At which biaxial strain in the (100) plane does the in-plane stress of Fe4Co3Ni (I4/mmm) reach −10.02 GPa, within 0.80 GPa? I answer this with PBE calculations in the unnamed plane-wave code. For this exercise, runs are possible at -2.4, -1.2, +1.2 and +2.4 % only.

The first calculation is at +1.2 %. It gives 3.87 GPa.

The current result is too high. I use the fact that more stretching needs more tensile stress to choose the side, and run −1.2 %. The result is −4.45 GPa.

The linear estimate from the last two runs is about −2.8 %. I use −2.4 %, the nearest available setting, which gives −9.52 GPa.

That is close enough to −10.02 GPa, and the search ends.